# The biaxial strain in the (100) plane at which AgAuTe4 (P2/c) reaches a target mean nearest-neighbour distance

This section records a search for the biaxial strain in the (100) plane that brings the mean nearest-neighbour distance of AgAuTe4 (P2/c) to 2.7384 Å, with a tolerance of 0.0010 Å. All runs use PBE+D3(BJ) in CP2K. Calculations are available only at the following settings: -4.5, -3, -1.5 and 0 %.

Starting at 0 %, the result is 2.7337 Å.

The first run was made at a setting at one end of the range, and its value was too low, so only settings on one side remain. The next run therefore uses −3 %, which gives 2.7413 Å.

A linear estimate based on the last two runs gives about −1.9 %. Taking the nearest available setting, −1.5 %, the result is 2.7351 Å.

The search ends without a suitable setting. The target of 2.7384 Å lies between the results for the adjacent settings −3 % and −1.5 %, yet both fall outside the tolerance. The closer of the two is −3 %, with 2.7413 Å. A straight line between them reaches the target at roughly −2.3 %.